**Biaxial strain in the (100) plane required for a target band gap in Si9Ge3N16 (P1)**

For Si9Ge3N16 (P1), the biaxial strain in the (100) plane is sought at which the band gap equals 3.78 eV to within 0.01 eV. The runs are done with PBE in GPAW. The available settings are limited to -1.5, -1, -0.5 and 0 %.

A first calculation at 0 % yields 3.67 eV. Run one, at the end of the available range, fell short of the target. This left settings on a single side only. The next choice was -1 %, with a result of 3.88 eV. A linear estimate from the last two results puts the target near -0.52 %. The closest setting is -0.5 %, which gives 3.78 eV. This meets the target of 3.78 eV within the tolerance, and the search stops after three runs.